This section determines the share of Cd replaced by Hg for which Cd5Te4Se (I-4) has a mean nearest-neighbour distance of 2.761 Å, with a tolerance of 0.001 Å. The calculations were done with UPET at the PET-MAD-S 1.6 level. Settings other than 0, 20, 60, 80 and 100 % cannot be run.

The search starts at 0 %, with a result of 2.756 Å. The first run used a setting at one end of the range, and its result was too low. Only settings on one side of it remain, so 20 % is run next. It gives 2.757 Å. A straight line through the last two points meets the target at about 100 %, so the next run is at 100 %, the nearest available setting. It gives 2.771 Å. A straight line through the last two runs reaches the target at about 43 %. The nearest available setting is 60 %, which gives 2.761 Å. The deviation from the target is within the tolerance, which ends the search.